Searching crystals of space group R3m for a target mean nearest-neighbour distance

This part of the data set looks for a crystal among 12 crystals of space group R3m whose mean nearest-neighbour distance is 2.480 Å, to within 0.020 Å. Candidates are calculated one after the other with LDA in SIESTA.

For every candidate, the mean atomic mass is known in advance and is listed in the following table.

\begin{tabular}{lr}
\hline
candidate & mean atomic mass (u) \\
\hline
GaIn3As4 & 89.2 \\
AlGa4P4N & 44.4 \\
ZnAlAuO4 & 50.5 \\
Ga4InAs2P3 & 63.6 \\
AlIn4P5 & 64.1 \\
GaB3As4 & 50.2 \\
Ga7P5N2 & 47.9 \\
SnPbAsP & 108.0 \\
In5Sb2As2P & 99.8 \\
V6BiSb3 & 88.0 \\
TaWSiC & 101.2 \\
SiSn & 73.4 \\
\hline
\end{tabular}

The choice of candidates followed a trend seen in earlier results for crystals of space group R3m, where a higher mean atomic mass mostly comes with a larger mean nearest-neighbour distance.

Calculating Ga4InAs2P3 first yields a mean nearest-neighbour distance of 2.380 Å.

Since the value lies below the target, the search moves to a higher mean atomic mass and takes SiSn (73.4 u), which yields 2.527 Å.

A straight line through the last two results puts the target at a mean atomic mass of about 70.3 u. Of the candidates left, AlIn4P5 comes closest, with 64.1 u, and gives 2.477 Å.

This crystal is the one that was looked for, and the search stopped here.